### Choice of biaxial strain in the (111) plane to reach a specified density for Si3N4 (I-43d)

The aim is to find the biaxial strain in the (111) plane at which the density of Si3N4 (I-43d) reaches 3.44 g/cm³, to within 0.01 g/cm³. This is answered with SevenNet-l3i5+D3(BJ) calculations in SevenNet. It should be borne in mind that the workflow permits runs at -1, -0.5, 0, +0.5 and +1 % alone.

At 0 %, the starting point, the result is 3.48 g/cm³. It is known that stretching a crystal usually lowers its density. With the present value too high, the search therefore moves to +1 %, which returns 3.42 g/cm³. A straight line through the last two runs reaches the target at about +0.67 %. The nearest available setting is +0.5 %, which gives 3.45 g/cm³. This is within tolerance of the target, so the search ends here.